At which biaxial strain in the (0001) plane does the band gap of LaYGeI2 (R3m) reach 0.26 eV, within 0.02 eV? I answer this with PBE+D3(BJ) calculations in VASP. The settings I can compute are limited to 0, +1, +2 and +3 %.

The first run, at 0 %, gives 0.23 eV. My first run used the setting at one end of the range, and its result came out too low. That leaves only settings on one side, so I ran +2 % next, which gives 0.38 eV. The target lies between the results at 0 % and +2 %, so I run +1 %, between them. It gives 0.31 eV. The search ends without a match. Results for 0 % and +1 %, adjacent settings, fall on either side of 0.26 eV, and both are outside the tolerance. 0 % comes closest at 0.23 eV. Interpolating linearly between them, I estimate the target setting at about +0.4 %.